Finding the pressure at which BAsO4 (I-4) reaches a given lattice thermal conductivity at 300 K

For BAsO4 (I-4), a lattice thermal conductivity at 300 K of 33.1 W/(m K) is wanted, with a tolerance of 0.3 W/(m K). The pressure is changed from run to run, and the lattice thermal conductivity at 300 K is calculated each time with PBEsol in VASP. It should be kept in mind that runs are possible at 0, 2.5, 5 and 10 GPa and at no other settings.

The first run is made at 0 GPa, and a value of 35.4 W/(m K) is obtained. The search was started at an extreme setting, and the result came out too high. Only one direction is left open. With 5 GPa, the next run yields 33.1 W/(m K). The result is close enough to the target, 33.1 W/(m K), and no further runs are needed. In total, two runs were made.